**Matching the lattice parameter a of TaVO4 (Cmmm) to a goal through the pressure**

The question here is at which pressure the lattice parameter a of TaVO4 (Cmmm) reaches 6.550 Å, within 0.008 Å. We answer it with PW91 calculations in SIESTA 5.4.2. The available settings are limited to 0, 5, 10, 15 and 20 GPa.

We start at 0 GPa and get 6.598 Å. Our current value is too high, and pressure usually shortens the lattice parameters. The search therefore moves to 5 GPa, which gives 6.550 Å. The result falls within the tolerance, so the search is finished after two runs.